**Ga5As4P (Imm2): setting the mean nearest-neighbour distance by adjusting the biaxial strain in the (001) plane**

The question was at which biaxial strain in the (001) plane the mean nearest-neighbour distance of Ga5As4P (Imm2) reaches 2.4431 Å, to within 0.0020 Å. I've tried to answer it with r2SCAN calculations in VASP. We can run at -1.5, 0, +1.5 and +3 %, but not at anything in between or beyond those.

To begin with I did a run at 0 % and got 2.4167 Å.

So far the value had come out too low. As stretching a crystal usually moves its atoms apart, the sensible next step was +3 %, and that run gave 2.4441 Å.

That falls within the tolerance, so no further runs were needed.